Using vdW-DF-cx in SIESTA, the minimum direct gap is calculated for one candidate after another, in order to find which of 8 crystals of three elements reaches 1.42 eV within 0.03 eV. Prior to the calculations, each crystal structure had been relaxed with r2SCAN+D3(BJ). The mean atomic mass is known for every candidate and is given in the following table.

```
candidate         mean atomic mass (u)
MgSn5O6 (P4mm)                   59.49
MoSeS (P-3m1)                    68.99
Hf2Se3S (P-3m1)                 104.33
AlB7N8 (Imm2)                    13.42
In6Se5S (Cm)                     92.99
Zr3Hf2S10 (C2/m)                 63.42
GaInS2 (P6_3mc)                  62.17
Ga3InS4 (P3m1)                   56.53
```

Among crystals of three elements, the minimum direct gap has in earlier results mostly fallen as the mean atomic mass rises, and the search is guided accordingly. Starting with Zr3Hf2S10, the calculated minimum direct gap is 0.95 eV. Since the value is too low, a candidate with a lower mean atomic mass is chosen, namely Ga3InS4 (56.53 u). The calculation gives 1.41 eV. The result matches the target of 1.42 eV within the tolerance, so this crystal is the one looked for, found after two runs.